### Finding the biaxial strain in the (0001) plane at which Si7C (R3) reaches a target density

Calculations with Tersoff in LAMMPS are used to find the biaxial strain in the (0001) plane at which the density of Si7C (R3) equals 2.794 g/cm³ to within 0.005 g/cm³. Only the settings -0.8, 0, +0.8 and +1.6 % were available for the runs.

Starting at 0 %, the calculation gives 2.784 g/cm³. It is known that stretching a crystal usually lowers its density. With the present value too low, the next run therefore uses -0.8 %, which yields 2.811 g/cm³. Neither of the adjacent settings -0.8 % and 0 % meets the tolerance, although the target of 2.794 g/cm³ lies between their results. The closest result belongs to 0 %, with 2.784 g/cm³. A linear estimate between the two puts the crossing at roughly -0.30 %.